The question is simple: for which biaxial strain in the (001) plane does the volume per atom of Zr3HfO8 (P-4m2) come to 11.158 Å³, within a margin of 0.020 Å³? Calculations with PBEsol in VASP 6.6.1 supply the answer. Only certain settings are open to the calculations here, namely 0, +0.75, +1.5 and +2.25 %.

At 0 %, the starting point, the result is 11.020 Å³. Because stretching a crystal usually gives it more volume, a value that is too low points towards +1.5 %. Running that setting yields 11.287 Å³.

A straight line through the last two runs reaches the target at about +0.78 %. The nearest available setting is +0.75 %, which gives 11.152 Å³. The result is within the tolerance, so the search finishes after three runs.